# On the pressure required for a given Poisson's ratio of NaYS2 (R-3m)

For NaYS2 (R-3m), the pressure is sought at which the Poisson's ratio comes to 0.2608, within 0.0020. Each run is a calculation with PET-OMAD-S in UPET. The set of settings at which calculations were possible is limited to 0, 0.5, 1 and 2 GPa.

The search begins at 0 GPa, where the value obtained is 0.2238. A value that is too low at an extreme setting leaves only one direction open. Accordingly, 1 GPa was examined next, and it gave 0.2324. Although the previous step brought the value closer to the target, it did not go far enough. The next run is made further on, at 2 GPa, and yields 0.2613. Since this agrees with the target of 0.2608 to within the tolerance, the search concludes after three runs. An interpolation between the runs places the exact value of 0.2608 at approximately 1.983 GPa.